Target: a band gap of 5.60 eV, within 0.20 eV, among 10 crystals of two elements. Method: HSE06 in VASP, one candidate per run. The geometries come from a prior relaxation with r2SCAN, a method other than the one used for the properties.

For every candidate, the mean atomic mass is known in advance:

| candidate | structure | mean atomic mass (u) |
|---|---|---|
| SiGe11 | Cm | 68.92 |
| Mo3B2 | P4/mbm | 61.89 |
| TiMo | CsCl type | 71.91 |
| Rb2O | antifluorite | 62.31 |
| GeO2 | P3_121 | 34.88 |
| RuS2 | Pa-3 | 55.06 |
| BaO | NiAs type | 76.66 |
| HgSe | rock salt | 139.78 |
| ZnS | wurtzite | 48.72 |
| SiS2 | C222_1 | 30.74 |

Earlier results for crystals of two elements show that those with a higher mean atomic mass mostly have a smaller band gap. This guides the choice of the next candidate.

1. Starting with BaO, the calculated band gap is 3.83 eV.
2. The result lies below the target, which points to a lower mean atomic mass. The next candidate is RuS2, with 55.06 u, and it gives 1.77 eV.
3. The rule of thumb fails for RuS2, whose result moved away from the target. The mean atomic mass is not all that counts, and further candidates are tried. Because the last result falls short of the target, GeO2 is taken next for its lower mean atomic mass of 34.88 u. Its result is 5.48 eV.

That is within the tolerance, so this is the crystal the search was meant to find.